## Selection among crystals that contain selenium by effective hole mass

Candidates: 11 crystals that contain selenium. The effective hole mass of each is calculated in turn with r2SCAN+D4 in the unnamed code until one reaches 0.463 mₑ within 0.030 mₑ.

For each candidate, minimum direct gap is already available from earlier calculations:

| candidate | structure | minimum direct gap (eV) |
|---|---|---|
| Ga2Se2S | Imm2 | 1.92 |
| In4Se3S | P3m1 | 0.92 |
| Al2Se2S | Imm2 | 2.69 |
| Al2TeSe | P-6m2 | 1.74 |
| In2SeS | P-6m2 | 0.99 |
| GaInSe2 | P6_3mc | 0.96 |
| In2SeS | R3m | 1.03 |
| Bi2TeSeS | R3m | 1.32 |
| Zn2Cd2SeS3 | R3m | 1.65 |
| GaInSeS | P-6m2 | 1.16 |
| Ga3InSe2S2 | P3m1 | 1.53 |

Guide for crystals that contain selenium: a larger minimum direct gap mostly means a larger effective hole mass, according to earlier results.

Zn2Cd2SeS3 is calculated first. Its effective hole mass is 0.372 mₑ. The last value is too low. Moving to a larger minimum direct gap, the next candidate is Al2TeSe, with 1.74 eV. It gives 0.450 mₑ. This crystal satisfies the requirement, so no further candidates are checked. Total: two runs.